Finding the strain along [0001] under uniaxial stress that gives TiCo2 (P6_3/mmc) a target uniaxial stress

The goal is the strain along [0001] under uniaxial stress that brings the uniaxial stress of TiCo2 (P6_3/mmc) to −5.27 GPa, within 0.50 GPa. We calculate with MEAM in LAMMPS 22 Jul 2025. A run is possible at -2, -1, +1 and +2 %, and at no setting in between or beyond.

Starting at +1 %, the calculation gives 2.35 GPa. Because the value is too high and more stretching needs more tensile stress, the search chooses −2 % next. That run returns −5.02 GPa. This lies within the tolerance, so the search stops.